# Identifying crystals that contain phosphorus with a target density

Among 15 crystals that contain phosphorus, we seek one with a density of 2.94 g/cm³ to within 0.10 g/cm³, calculating the density with PBEsol in VASP for one candidate at a time. The mean atomic mass, already known for every candidate, is listed below.

| candidate | structure | mean atomic mass (u) |
|---|---|---|
| B5P3N2 | R3m | 17.50 |
| Ga3SbAsP | Imm2 | 72.80 |
| NbPF | Cmmm | 47.63 |
| Hg2PbP2 | Cmcm | 134.07 |
| Ga2CuPS2 | I-4m2 | 49.68 |
| Al3BSbP3 | P3m1 | 38.30 |
| MgP2O6 | C2/c | 20.25 |
| Al5InP3N3 | Cm | 32.06 |
| CrPO5 | P4/n | 23.28 |
| CaP3 | C2/m | 33.25 |
| ZnCd5As2P2 | Cmmm | 83.92 |
| Pr3BePS4 | P-43m | 65.66 |
| NbP2 | P6/mmm | 51.62 |
| GaIn5As2P4 | P1 | 76.46 |
| InGeP | P6_3/mmc | 72.81 |

Earlier results for crystals that contain phosphorus indicate that those with a higher mean atomic mass mostly also have a higher density, and this trend guides the choice of candidates. The initial calculation, for NbP2, returns a density of 5.99 g/cm³. Since the result lies above the target, the next candidate should have a lower mean atomic mass. The choice is MgP2O6 (20.25 u), giving 2.97 g/cm³. The result agrees with 2.94 g/cm³ within the tolerance, so this crystal is the one sought.